The search covers 11 sheets that contain oxygen. The goal is an electron affinity of 5.79 eV within 0.20 eV, calculated for each candidate in turn with vdW-DF-C09 in SIESTA. The following table shows, for each candidate, the mean nearest-neighbour distance that earlier calculations report.

```
candidate          form  mean nearest-neighbour distance (Å)
SnO        single layer                                 2.26
YIO            2 layers                                 2.60
BrO3       single layer                                 1.75
MoO3       single layer                                 1.78
ZnMoO4         2 layers                                 1.85
PtO2           4 layers                                 2.04
CrClO          2 layers                                 2.08
MoSnO5     single layer                                 1.88
MgPb3O4        2 layers                                 2.15
PbO            4 layers                                 2.35
IO3        single layer                                 1.93
```

Past results for sheets that contain oxygen guide the search. In these crystals a larger mean nearest-neighbour distance mostly means a smaller electron affinity. First you compute PbO and get 2.74 eV. The result lies below the target. You move to a smaller mean nearest-neighbour distance and pick IO3 (1.93 Å), which yields 6.81 eV. Joining the last two results by a straight line, you expect the target at a mean nearest-neighbour distance of about 2.04 Å. You pick PtO2, at 2.04 Å, and get 5.87 eV. That matches the target of 5.79 eV, and the search ends after three runs.